### Searching crystals of space group P4_2/mnm for a wanted band gap

We search 10 crystals of space group P4_2/mnm for a band gap of 1.9 eV, within 0.2 eV, and calculate the band gap for one candidate at a time with WC in FLEUR. We first relax all structures with PBEsol and then carry out the calculations on them. Before the search, we collect the known mean atomic mass of every candidate in a table.

```
candidate	mean atomic mass (u)
MoO2	43
WO2	72
CdO	64
BeO	13
TiO2	27
HfO2	70
GeO2	35
SiO2	20
VO2	28
ZnO	41
```

To choose the next candidate, I rely on earlier results for crystals of space group P4_2/mnm: those with a higher mean atomic mass mostly have a smaller band gap.

The search opens with WO2, which gives 0.0 eV. Because the result is too low, we move to a lower mean atomic mass and choose MoO2 (43 u). Its result is 0.0 eV. To raise the result, we look for a crystal with a lower mean atomic mass. TiO2, at 27 u, gives 1.8 eV. This matches 1.9 eV within the tolerance, so the search ends here after three runs.